This section searches 15 crystals of four elements for one with a transverse speed of sound of 1.68 km/s within 0.10 km/s. Each candidate's transverse speed of sound is calculated in turn with MACE-MPA-0, using MACE 0.3.16. The candidates and their volume per atom, as obtained in earlier calculations, are tabulated below.

```
candidate    structure  volume per atom (Å³)
AlInCu2O5     P6_3/mmc                11.618
BeSnPb2Te4        P2/m                31.003
Mg3ZnSi4N8          P1                10.809
Sr2HfTaO6         C2/m                13.650
K2TaBiO6          Amm2                14.498
Ti2CrMo3N6       P-31m                 9.682
LiCr4AlS8        F-43m                18.117
Sr6SnPbO2        Fm-3m                27.731
AlGa3Bi3P         Pmm2                29.375
Ta2NbCo12Mo       Imm2                12.050
CrAlMoC         P6_3mc                12.157
Co3PdSi2Ge2         Pm                13.187
LuCoCuP2         I-4m2                13.850
SiGePbC           P3m1                19.970
SmTiSO2         P4/mmm                14.842
```

Among crystals of four elements, a larger volume per atom has mostly gone with a lower transverse speed of sound in earlier results. This trend is used to choose which candidate to try. BeSnPb2Te4 is taken first, and its transverse speed of sound is 1.42 km/s. Since the result is below the target, AlGa3Bi3P is chosen next for its smaller volume per atom of 29.375 Å³. Its result is 1.64 km/s. This crystal is therefore the one being looked for.